**Finding the biaxial strain in the (001) plane that gives Mn3Ni2AgP3 (Amm2) the wanted net spin moment per atom**

At which biaxial strain in the (001) plane does the net spin moment per atom of Mn3Ni2AgP3 (Amm2) reach 0.69 μB, within 0.01 μB? I ran RPBE calculations in VASP to find out. These runs start from structures that PBEsol had already relaxed. The settings we could run are -1.6, -0.8, 0, +0.8 and +1.6 %. Nothing in between was computed.

The first calculation, at 0 %, gives 0.74 μB. That's too high, and one run doesn't show which way to go, so the next is at −0.8 %. It gives 0.72 μB.

The last two runs, joined by a straight line, hit the target at roughly −2.00 %. −1.6 % is the nearest setting I can use, and it gives 0.69 μB. This one is inside the tolerance, and the search ends with three runs.